The question was at which pressure the lattice parameter c of Ba2ZrRuO6 (P4/mmm) reaches 8.1537 Å, within 0.0040 Å. I answered it with r2SCAN calculations in VASP. For the setting itself, the options are limited to 0, 1.5, 3, 4.5 and 6 GPa.

Starting at 0 GPa, the calculation gave 8.2244 Å.

With the current value too high, and given that pressure usually shortens the lattice parameters, the sensible next step was 1.5 GPa. It produced 8.2007 Å.

Going by a straight line through the last two points, about 4.5 GPa should hit the target. The nearest setting, 4.5 GPa, gave 8.1558 Å.

With that, the target of 8.1537 Å is met within the tolerance, and the search is done.

Below is a table of all the runs described above, in the order I made them.

```
pressure (GPa)   c (Å)
0               8.2244
1.5             8.2007
4.5             8.1558
```